# Mn2SeS (C2/m): adjusting strain along [001] under uniaxial stress to reach a given volume per atom

Target: a volume per atom of 17.18 Å³ for Mn2SeS (C2/m), to within 0.01 Å³, by varying the strain along [001] under uniaxial stress. Calculations were done with PBEsol in GPAW. We can carry out calculations at -0.8, 0, +0.8 and +1.6 %, and at no other settings.

The first run, at 0 %, gives 17.20 Å³.

So far the result is too high, and stretching a crystal usually gives it more volume. That points to -0.8 %, which gives 17.15 Å³.

17.18 Å³ falls between the results for -0.8 % and 0 %, two adjacent settings, but neither result is within the tolerance, so no setting qualifies. The best is 0 %, with 17.20 Å³. A straight line between them meets the target at roughly -0.32 %.